Target minimum optical phonon frequency within crystals of three elements

The question is which of 13 crystals of three elements reaches a minimum optical phonon frequency of 63.8 cm⁻¹, within 5.0 cm⁻¹. Candidates are calculated one after another using PET-OMat-S in UPET.

Each candidate and its bulk modulus, computed earlier:

| candidate | bulk modulus (GPa) |
|---|---|
| Fe3Co3Pt2 (P-4m2) | 159.65 |
| VCrN2 (Pmm2) | 380.59 |
| NbW2Mo (P4mm) | 251.91 |
| Mg2In3Ag3 (P-6m2) | 50.63 |
| MgNiTe4 (P2_1/c) | 51.03 |
| NiPd2Sn (P4/mmm) | 150.43 |
| AlWMo (I4mm) | 190.68 |
| Al2CoPt (Pmc2_1) | 148.42 |
| WMoC (I4_1md) | 267.37 |
| TiGa5Cu2 (I4/mmm) | 93.62 |
| AuIrSe2 (R-3m) | 92.30 |
| Hf3TaC4 (R-3m) | 248.77 |
| VFeBi (half-Heusler) | 144.12 |

The choice follows earlier results for crystals of three elements: those with a higher bulk modulus mostly have a higher minimum optical phonon frequency as well.

A first calculation for VFeBi gives 180.7 cm⁻¹.

That is too high, so the next candidate should have a lower bulk modulus: Mg2In3Ag3, with 50.63 GPa, which gives 48.3 cm⁻¹.

A linear estimate from the last two results points to a bulk modulus near 61.57 GPa. The closest remaining candidate is MgNiTe4, at 51.03 GPa, which gives 50.0 cm⁻¹.

To raise the result, the next crystal has a higher bulk modulus: AuIrSe2, at 92.30 GPa. Its calculation gives 63.6 cm⁻¹.

This is the crystal sought, and the search ends.